At which biaxial strain in the (001) plane does the in-plane stress of ZrHfN2 (P4/nmm) come to 4.1 GPa, within 0.9 GPa? We answer this with calculations using SevenNet-0 in SevenNet 0.13.0. We restrict the calculations to the settings -2, -1, +1 and +2 %, since the setup admits no others.

The first run, at -2 %, gives -8.9 GPa. So far the value is too low. We know that more stretching needs more tensile stress. The next run therefore uses -1 % and returns -4.3 GPa.

From a linear estimate through the last two points, the target lies at about +0.8 %. At the nearest setting, +1 %, we find 4.4 GPa. This lies within the tolerance, and the search ends after three runs.